**Picking a crystal from films that contain nickel by its electron affinity**

I looked for a crystal among 16 films that contain nickel with an electron affinity of 3.09 eV, give or take 0.10 eV. Each candidate was calculated in turn with PBEsol in VASP 6.6.1.

Earlier calculations already give the mean nearest-neighbour distance for all candidates. Here they are:

```
candidate          crystal structure    film  mean nearest-neighbour distance (Å)
LaNiBi(110)             half-Heusler   9.4 Å                               2.6454
La2ZnNiO6(11-20)                 R-3   5.5 Å                               1.9553
NaNiO2(100)                     C2/m   5.0 Å                               1.9256
BaTiNi2Sb2(11-20)                R3m   4.3 Å                               2.4368
NiP2O6(11-20)                  P-31m   9.0 Å                               1.6756
Rb2NiF6(110)                   Fm-3m   5.9 Å                               2.0219
CoNiB2(110)                     Amm2   4.1 Å                               1.8858
HfNiSi(110)             half-Heusler   8.1 Å                               2.3832
NiS(101)                    P4_2/mmc   8.5 Å                               2.1197
TiNiO3(0001)                     R-3   9.0 Å                               1.8738
Sc2Ni2SnTe(11-20)                R3m   4.3 Å                               2.4222
ScNiSb(110)             half-Heusler  12.8 Å                               2.5494
Mg3NiC4(010)                    Immm   4.3 Å                               1.6987
Cs2NiO2(110)                  I4/mmm  12.3 Å                               2.2028
TiNiSi(110)             half-Heusler   9.8 Å                               2.3280
NiS2(110)                       Pa-3   3.9 Å                               2.1031
```

In earlier results for films that contain nickel, the electron affinity is mostly smaller when the mean nearest-neighbour distance is larger. This trend guides the choice. I began with Rb2NiF6(110) and got 5.91 eV. Too high. I moved to LaNiBi(110), whose mean nearest-neighbour distance is larger at 2.6454 Å, and got 3.02 eV. That matches the target of 3.09 eV within the tolerance, so this crystal is the one, found after two runs.